### Finding the share of N replaced by C that gives ZrN (rock salt) the wanted Debye temperature

For ZrN (rock salt), the aim was to find the share of N replaced by C at which the Debye temperature reaches 725.48 K, to within 7.00 K. The calculations were made with MACE-MPA-0 in MACE. Please keep in mind that the runs are restricted to 0, 25, 50, 75 and 100 %.

A first run at 100 % gave a value of 750.19 K. With the extreme setting of the first run giving too high a result, every remaining candidate lay on a single side of it. Of these, 75 % was tried next, and the calculation returned 748.14 K. Since the last step helped but did not go far enough, I continued to 50 %, which gave 723.57 K. With this result the target is met within the tolerance, after three runs. Interpolating between the runs, exactly 725.48 K would be reached at about 51.9 %.